**A target maximum zone-centre phonon frequency without LO shift among crystals of space group Cmmm**

To find a maximum zone-centre phonon frequency without LO shift of 223 cm⁻¹ within 30 cm⁻¹ among 10 crystals of space group Cmmm, the candidates are calculated one by one with PET-MAD-S 1.6 in UPET.

The candidates and their known mean atomic mass are listed in the table below.

```
candidate   mean atomic mass (u)
WMoSi4                        65
In4Br3Cl                      92
GaIn3P4                       67
HfTiC2                        63
BiSbO4                        66
MgBeC4                        14
HfSn2Pb3S9                    88
W2TeO9                        53
LaSc2F9                       33
Ta2CuAgS6                     73
```

Among crystals of space group Cmmm, a higher mean atomic mass mostly goes with a smaller value of maximum zone-centre phonon frequency without LO shift, according to earlier results. The search makes use of this.

The first candidate is W2TeO9, with a maximum zone-centre phonon frequency without LO shift of 961 cm⁻¹. Too high a value calls for a higher mean atomic mass, so HfSn2Pb3S9 (88 u) follows. It gives 433 cm⁻¹. Because the result is too high, In4Br3Cl is calculated next. Its mean atomic mass of 92 u is higher, and it yields 112 cm⁻¹. After three runs, the search is closed without a result. The rule used to guide it, combined with the values found, requires a mean atomic mass between 88 u and 92 u, and none of the candidates not yet tried lies in that range. Of the crystals computed, In4Br3Cl came closest, with 112 cm⁻¹.